A target maximum zone-centre phonon frequency without LO shift among crystals that contain zirconium

We search 9 crystals that contain zirconium for a maximum zone-centre phonon frequency without LO shift of 291.8 cm⁻¹, with a tolerance of 20.0 cm⁻¹. Candidates are calculated one by one using PET-OMat-S in UPET 0.3.1. The table below lists the bulk modulus of each candidate from earlier calculations.

| candidate | structure | bulk modulus (GPa) |
|---|---|---|
| ZrNbAg2 | Amm2 | 119 |
| Zr6GeBi2 | P-62m | 100 |
| Zr4Fe3Mo5 | C2/m | 155 |
| ZrVCo4Si4 | C2/m | 179 |
| MgZrTlAg | F-43m | 74 |
| ZrHf4N5 | R-3m | 249 |
| Zr4HfC2N3 | R-3m | 230 |
| Zr3Hf2MoN6 | Cm | 250 |
| ZrZn3 | Cu3Au type | 92 |

Among crystals that contain zirconium, a higher bulk modulus has mostly gone with a higher maximum zone-centre phonon frequency without LO shift in earlier results. The search uses this to choose candidates.

1. First we calculate ZrZn3: the maximum zone-centre phonon frequency without LO shift is 209.8 cm⁻¹.
2. The result falls short of the target. We pick a crystal with a higher bulk modulus, ZrNbAg2 at 119 GPa, and obtain 184.1 cm⁻¹.
3. With ZrNbAg2 the result got worse, contrary to the rule of thumb. This shows that the bulk modulus is only a rough guide. We continue. We need a higher value and therefore a higher bulk modulus. The next candidate, Zr4Fe3Mo5 (155 GPa), yields 302.6 cm⁻¹.

With this result the target of 291.8 cm⁻¹ is met, and the search among the crystals is complete.